For MgZnO2 (R-3m), the Young's modulus depends on biaxial strain in the (0001) plane. Which value gives 218 GPa, within 3 GPa? PBEsol calculations in Quantum ESPRESSO decide. Only a limited set of settings is available. It consists of 0, +1.5, +3 and +4.5 %.

The search begins at +3 %, with a result of 181 GPa. This falls short of the target. A single point cannot show the way. At 0 %, the second run gives 218 GPa. That is close enough to 218 GPa. The search stops after two runs.